**Finding the strain along [100] under uniaxial stress that gives SiPbCl6 (C2) a chosen effective electron mass**

Using VASP 6.6.1 with PBE+D3(BJ), we search for the strain along [100] under uniaxial stress giving SiPbCl6 (C2) an effective electron mass of 1.70 mₑ, within 0.01 mₑ. Only the settings -2.4, -1.2, 0, +1.2 and +2.4 % are available for runs.

Starting at 0 %, the calculation yields 1.66 mₑ.

That is too low, and one run does not show which way to go, so a second run follows at −1.2 %. It gives 1.58 mₑ.

Since the value moved away, we try +1.2 % instead, which yields 1.70 mₑ.

That is close enough to the target of 1.70 mₑ, and the search stops here.